Choosing strain along [0001] under uniaxial stress to set the band gap of SnS2 (P6_3mc)

At which strain along [0001] under uniaxial stress does the band gap of SnS2 (P6_3mc) reach 1.622 eV, within 0.004 eV? I answer this with r2SCAN+D3(BJ) calculations in VASP 6.6.1. The settings I can compute are limited to 0, +0.5, +1 and +1.5 %.

I start at 0 % and obtain 1.590 eV. My first run used the setting at one end of the range, and its result came out too low. That leaves only settings on one side, so I ran +0.5 % next, which gives 1.622 eV. This meets the target within the tolerance, which ends the search after two runs.